How the biaxial strain in the (001) plane controls the mean nearest-neighbour distance of Nb2O2F3 (C2/c)

Using SIESTA and PBE, we look for the biaxial strain in the (001) plane at which the calculated mean nearest-neighbour distance of Nb2O2F3 (C2/c) equals 2.0471 Å, allowing a deviation of 0.0009 Å. Keep in mind that runs are available only at 0, +1, +2 and +3 %, so the answer has to be one of these values.

At 0 %, where we start, the calculation gives 2.0292 Å. Our current result is too low, and we know that stretching a crystal usually moves its atoms apart. This tells us which side of the range to search, and the next run, with +1 %, gives 2.0347 Å. A straight line through the last two runs reaches the target at about +3.3 %. The nearest available setting is +3 %, and it gives 2.0470 Å. This result is within the tolerance, which completes the search.